The aim was to find the biaxial strain in the (0001) plane at which the minimum direct gap of WMoSe2S2 (P3m1) reached 1.187 eV, within 0.020 eV. Each run was an LDA calculation in GPAW. All crystal structures came from an earlier relaxation with PBE+D3(BJ). The settings open to the runs were limited to 0, +1, +2 and +3 %.

The search began at +3 %, which gave 1.151 eV. Because the first run had already used an extreme setting and its value was too low, the search could only move in one direction. The next run used +2 %, which gave 1.239 eV. Between the adjacent settings +2 % and +3 %, the result passed through 1.187 eV without either value landing within the tolerance. The recorded best was +3 %, with 1.151 eV. On a straight line between the two results, the target would be reached at about +2.6 %.